### Screening single layers by their electron affinity

Which of 10 single layers has an electron affinity of 4.631 eV, within 0.070 eV? To find out, the electron affinity is calculated for one candidate at a time with optB88-vdW in CP2K 2026.2. It should be kept in mind that the geometries come from a prior relaxation with r2SCAN+D3(BJ). Each candidate's band gap is available from earlier calculations, and the table that follows sets these values side by side.

| candidate | band gap (eV) |
|---|---|
| ZrHfSn2S8 | 1.357 |
| Ga5InTe6 | 1.409 |
| SiP | 1.988 |
| ZrHf2Te2S4 | 0.610 |
| ZrHf2Se4S2 | 0.840 |
| Sb2S2O | 1.953 |
| BiBr3 | 2.947 |
| AgNO2 | 1.136 |
| InSe | 1.544 |
| HfS2 | 1.413 |

In earlier results for single layers, a larger band gap has mostly been accompanied by a smaller electron affinity. We use this trend to decide which of the candidates to examine.

For the first candidate, HfS2, the electron affinity is found to be 5.355 eV.

Since the value lies above the target, we turn to a crystal with a larger band gap, namely SiP with 1.988 eV, and obtain 4.059 eV.

A straight line through the last two results puts the target at a band gap of about 1.734 eV. Of the candidates left, InSe comes nearest, at 1.544 eV, and it gives 4.647 eV.

This crystal is therefore the one the search was looking for.